Using PBEsol in Quantum ESPRESSO 7.5, I looked for the biaxial strain in the (0001) plane at which the elastic constant C44 of GaAlN2 (P3m1) equals 98.53 GPa to within 0.50 GPa. The settings available to me were limited to -2.4, -1.2, 0, +1.2 and +2.4 %.

I started at 0 % and got 96.97 GPa.

The result is too low, and I do not yet know which way to turn. At +1.2 %, I get 99.62 GPa. So the target of 98.53 GPa cannot be hit with the settings on offer. It lies between the results for the neighbours 0 % and +1.2 %, neither within the tolerance. The best of the two is +1.2 %, with 99.62 GPa. If the value changed in a straight line between them, it would reach the target at about +0.7 %.